We sought to identify which of 12 crystals that contain strontium has a refractive index of 2.32, to within 0.02, by calculating the refractive index of one candidate at a time with LDA in VASP.

Prior calculations have established the minimum direct gap of all the candidates, and we summarise them as follows.

| candidate | structure | minimum direct gap (eV) |
|---|---|---|
| SrCaS2 | R-3m | 2.686 |
| SrCdO2 | R-3m | 2.298 |
| SrLi2GeS4 | I-42m | 1.876 |
| SrCaZr2O6 | Imm2 | 3.687 |
| SrMgO2 | R-3m | 3.739 |
| SrSe | rock salt | 2.481 |
| SrO | rock salt | 3.123 |
| SrTiO3 | P4mm | 2.154 |
| SrCaO2 | R-3m | 3.350 |
| Sr3P2O8 | R-3m | 5.883 |
| Sr2TiSnO6 | I4/m | 3.212 |
| SrZrO3 | cubic perovskite | 3.524 |

Earlier data for crystals that contain strontium suggest that the minimum direct gap and the refractive index vary in opposite directions: where the minimum direct gap is larger, the refractive index is mostly lower. The choice of candidates followed this pattern.

1. The first candidate, Sr2TiSnO6, gave a refractive index of 2.22.
2. With the result below the target, the search moved to SrCaS2, whose minimum direct gap is smaller at 2.686 eV, and obtained 2.28.
3. Fitting a straight line to the last two results suggests a minimum direct gap of roughly 2.335 eV. SrCdO2, at 2.298 eV, is the closest of the candidates left and gave 2.20.
4. Against expectation, SrCdO2 took the value further from the target. The minimum direct gap therefore does not determine the outcome on its own, and the search proceeded. To raise the value, a candidate with a smaller minimum direct gap was selected. SrLi2GeS4, with 1.876 eV, gave 2.31.

This crystal thus satisfies the target of 2.32 and concludes the search.